Which of 9 crystals of three elements has a Young's modulus of 370 GPa, within 10 GPa? To answer this, the candidates are calculated one at a time with PET-OMAD-S in UPET 0.3.1.

The table below lists the volume per atom of each candidate. These values come from earlier calculations.

| candidate | structure | volume per atom (Å³) |
|---|---|---|
| Pb3SeS2 | Cmmm | 26.6 |
| HfVN2 | P-6m2 | 9.8 |
| ScAl2In | P4/mmm | 18.5 |
| MgCdS2 | R3m | 23.6 |
| WMoC | I-4m2 | 12.2 |
| Cd3SnS4 | Pm-3m | 20.5 |
| Si3GeC2 | Imm2 | 13.1 |
| PtSnTe4 | P2/m | 27.3 |
| Zn3Te2S | I-4m2 | 24.9 |

For crystals of three elements, a larger volume per atom mostly goes with a lower Young's modulus. The search uses this as a guide.

The first calculation is for PtSnTe4. Its Young's modulus is 51 GPa. This is too low. So the next candidate should have a smaller volume per atom. It is WMoC, with a volume per atom of 12.2 Å³. It gives 353 GPa. By a linear estimate, the target needs a volume per atom of about 11.3 Å³. Among the remaining crystals, HfVN2 is closest (9.8 Å³). It gives 364 GPa. The value is close enough to 370 GPa. This crystal is therefore the answer.